### Screening of crystals of space group P-4m2 for a target density

The search covers 8 crystals of space group P-4m2, with the aim of finding a density of 5.687 g/cm³ (tolerance 0.080 g/cm³). Candidates were calculated one after another with PET-OMAD-S in UPET.

Known values of the mean atomic mass for the candidates are as follows.

```
candidate    mean atomic mass (u)
In3AgAs2Se2                 95.01
YAlN2                       35.98
In3CuAs2Se2                 89.47
TaSi5Ge6                    63.10
In3AuAs2Se2                106.15
Mg2NiAgSb2                  76.45
Li2MgZnAs2                  42.23
AlGa2InAs4                  72.62
```

Within crystals of space group P-4m2, earlier results link a higher mean atomic mass to a higher density in most cases. The candidates were chosen on this basis.

The calculation for TaSi5Ge6, taken first, yields 4.811 g/cm³. The result is too low. The next candidate, In3CuAs2Se2, has a higher mean atomic mass (89.47 u) and gives 5.683 g/cm³. With this result within the tolerance, the search is complete. It required two runs.